# The film height of Bi2Te3 (single layer) as a function of biaxial strain in its plane: search for the target value

Sought is the biaxial strain in its plane at which Bi2Te3 (single layer) has a film height of 7.577 Å, within 0.009 Å. Calculations with PET-OMat-S+D3(BJ) in UPET are used. Only -1, -0.5, 0, +0.5 and +1 % are supported as settings for new runs.

A first run is made at +1 %, giving 7.459 Å.

The opening run at the outermost setting gave too low a value. The search was accordingly continued on the only side left, with +0.5 %, for which 7.504 Å was obtained.

Linear estimation from the last two runs gives about -0.31 %. The run is made at -0.5 %, the closest available, with the result 7.595 Å.

The target lies between the results at -0.5 % and +0.5 %, so 0 % is tried next. It gives 7.549 Å.

No setting meets the target. The target of 7.577 Å lies between the results for the neighbouring settings -0.5 % and 0 %, but neither result is within the tolerance. The closest is -0.5 %, with 7.595 Å. A straight-line interpolation between the two reaches the target at about -0.30 %.